For SrCu2O2 (I4_1/amd), the strain normal to the plane is to be brought to -2.7 % within 0.3 % by choosing the biaxial strain in the (110) plane. Runs use PET-OMat-S in UPET 0.3.1. No setting other than -2, -1, +1 and +2 % can be run.

The search begins at -2 %, which gives 2.8 %.

+1 % is tried next because the value so far is too high and a crystal that is stretched in a plane usually gets thinner across it. The result is -1.4 %.

On a linear estimate the target lies at about +1.9 %. The nearest setting that can be used is +2 %. It gives -2.6 %.

This lies close enough to the target of -2.7 %, and the search stops after three runs.